Which of the crystals that contain aluminium has the wanted mean nearest-neighbour distance

One candidate at a time, HSE06 runs in the unnamed plane-wave code look for a crystal among 13 crystals that contain aluminium with a mean nearest-neighbour distance of 2.566 Å, within 0.020 Å. Known mean atomic mass of the candidates:

| candidate | structure | mean atomic mass (u) |
|---|---|---|
| Nb2AlN | P6_3/mmc | 56.7 |
| LaLuAl2O6 | P4/mmm | 46.4 |
| NbAl5Ni2 | I4/mmm | 43.2 |
| GaAlSb2 | I-42d | 85.1 |
| AlCu2AgTe4 | I-42m | 96.5 |
| NbAl5Co4 | P4/mmm | 46.4 |
| Al2GaCu3S6 | C2/m | 42.2 |
| AlGa2Co2 | P-3m1 | 56.9 |
| AlCd2AuSe4 | I-42m | 95.6 |
| AlAgTe2 | I-42d | 97.5 |
| HfAlNi2 | Heusler | 80.7 |
| Al5In3Sb4As4 | Cm | 79.1 |
| AlCu7 | I4/mmm | 59.0 |

Among crystals that contain aluminium, those whose mean atomic mass is higher have mostly shown a larger mean nearest-neighbour distance in earlier results. The search uses this as a guide.

First candidate: HfAlNi2, with a mean nearest-neighbour distance of 2.622 Å. This is too high. The next candidate should have a lower mean atomic mass. AlCu7, at 59.0 u, gives 2.567 Å. That matches the target of 2.566 Å, so this is the crystal sought, found after two runs.